Among 10 crystals of four elements, we look for a volume per atom of 14.9 Å³. Anything within 0.7 Å³ will do. The volume per atom comes from rev-vdW-DF2 calculations in VASP 6.6.1, done for one candidate after another.

Each candidate's mean atomic mass is known in advance. The table gives it:

| candidate | structure | mean atomic mass (u) |
|---|---|---|
| Nb2Mo2CN3 | P3m1 | 53.97 |
| HfTiSi2Ge2 | F222 | 71.30 |
| SiGeP2Br2 | C2 | 53.75 |
| TaWMo2Te8 | P3m1 | 131.46 |
| WMo3Te4S4 | P3m1 | 92.53 |
| YGeSb3Te7 | P3m1 | 118.33 |
| AlInBN3 | Cmcm | 32.44 |
| AlGaPN | Pmm2 | 35.42 |
| MgGe2SnO4 | I4mm | 44.03 |
| MoSn3Te4Se4 | P3m1 | 106.53 |

For crystals of four elements, past results show a trend. When the mean atomic mass is higher, the volume per atom is mostly larger as well. We let this guide the search.

1. We start with AlInBN3. The result is 11.1 Å³.
2. To bring the value up, the next candidate has a higher mean atomic mass: SiGeP2Br2 (53.75 u). The result is 28.3 Å³.
3. From a straight line through the last two results, we expect the target near a mean atomic mass of 37.15 u. Among those left, AlGaPN is nearest, with 35.42 u. There we get 15.3 Å³.

This crystal is the one we were looking for.